## Screening of crystals of space group P6/mmm that contain gold for density

Which of 13 crystals of space group P6/mmm that contain gold has a density of 3.43 g/cm³, within 0.30 g/cm³? To answer this, the density is calculated for one candidate at a time with PBE in VASP. The table below gives the mean atomic mass of each candidate, which is available in advance.

| candidate | mean atomic mass (u) |
|---|---|
| Ta2AuP3 | 109 |
| Be2Au | 72 |
| Au2TeS3 | 103 |
| HfAu3Sb2 | 169 |
| Al2Au | 84 |
| Ta3Au2AsO13 | 64 |
| HoAuCl4 | 84 |
| AuPbCl3 | 102 |
| Ca4Au | 71 |
| Sc2AgAu3 | 131 |
| AuOs2 | 192 |
| CuAu | 130 |
| Au2Br | 158 |

Earlier results for crystals of space group P6/mmm that contain gold show that those with a higher mean atomic mass mostly have a higher density, and this guides the choice.

As a starting point, Ta2AuP3 is calculated, giving a density of 10.94 g/cm³. Because the last result is too high, Ca4Au is chosen next for its lower mean atomic mass, 71 u. It yields 3.23 g/cm³. In total two runs were needed to find the crystal that was looked for.